### The minimum direct gap of Si5SnC6 (R3) as a function of strain along [0001] under uniaxial stress

At which strain along [0001] under uniaxial stress does the minimum direct gap of Si5SnC6 (R3) reach 3.70 eV, within 0.02 eV? I answer this question with calculations using HSE06@PBE in GPAW. The crystal structures used here had previously been relaxed with r2SCAN. Calculations are available only at the following settings: -3, -2, -1 and 0 %.

I started the search at 0 %, where the value comes out as 3.58 eV. I began at one end of the range of settings, and the result there was too low. All remaining candidates lie on the opposite side, so the second run uses −2 %. It gives 3.76 eV. The straight line through the previous two results meets the target near −1.3 %. I chose −1 % as the closest setting and obtained 3.67 eV. Between −2 % and −1 %, which are adjacent among the available settings, the result passes through 3.70 eV, but neither setting gives a value within the tolerance. I therefore report −1 % as the closest, with 3.67 eV. Linear interpolation places the target at about −1.3 %.